**Finding the biaxial strain in the (10-10) plane that gives InCuO2 (R-3m) a chosen density**

At which biaxial strain in the (10-10) plane does the density of InCuO2 (R-3m) reach 6.06 g/cm³, within 0.01 g/cm³? We answer this with PET-OMat-S calculations in UPET. The setting must come from the list -1, -0.5, 0, +0.5 and +1 %, as these are the only values at which a run is possible.

At 0 %, the starting point, the calculation yields 6.13 g/cm³.

The value so far is too high. Since stretching a crystal usually lowers its density, the next run moves to +1 %, which gives 6.07 g/cm³. The value falls within the tolerance, which concludes the search.